The task was to determine the share of P replaced by Sb that brings the lattice parameter c of Al3In3As2P4 (Cm) to 9.9165 Å within 0.0400 Å. I used PBEsol in VASP for this. Please keep in mind that the runs are restricted to 0, 25, 50, 75 and 100 %.

At 25 %, the first calculation gave 9.8534 Å. This value is too low. As one run does not show which way to go, I tried 50 % next, which gave 9.9431 Å. With this result the target is met within the tolerance, after two runs.